**Single layers: selection by ionisation energy**

This section searches 12 single layers for a crystal with an ionisation energy of 7.22 eV, allowing a deviation of 0.10 eV. Calculations with RPBE in VASP are carried out for one candidate after another. All structures had first been relaxed using PBEsol, and these calculations start from the relaxed geometries.

Values of the band gap for the candidates are known from earlier calculations and are collected below.

```
candidate	band gap (eV)
BiSbS3	0.84
ZrSe2	0.42
TiRuCl6	0.89
BiClO	2.87
In2SbBr	1.12
YClO	5.23
YBiCl2O2	3.92
ScSbTe3	0.40
AlFeP2S6	0.31
VS2	0.00
NiRuCl6	0.43
GaBiS3	1.45
```

Earlier results for single layers indicate that the band gap and the ionisation energy mostly rise together. Candidates with a larger band gap are therefore expected to have a higher ionisation energy. For the first candidate, VS2, the calculated ionisation energy is 5.80 eV. The result lies below the target, so the search turns to BiClO, whose band gap of 2.87 eV is larger. Its calculated value is 7.23 eV. This is close enough to the target of 7.22 eV, and the search among the crystals ends here.